**Tuning the minimum direct gap of HfS2 (single layer) by strain along the line at right angles to a shortest lattice vector under uniaxial stress**

This section searches for the strain along the line at right angles to a shortest lattice vector under uniaxial stress that brings the minimum direct gap of HfS2 (single layer) to 1.913 eV, within 0.010 eV. All runs use PBEsol in GPAW. For this question, the available settings are 0, +0.75, +1.5 and +3 %, and we cannot compute any values in between.

We begin with a run at 0 %, which gives 1.966 eV. I start at one end of the range, and the result is too high. This leaves settings on one side only. With +0.75 %, the value becomes 1.907 eV. This lies within the tolerance of the target, so the search ends after two runs.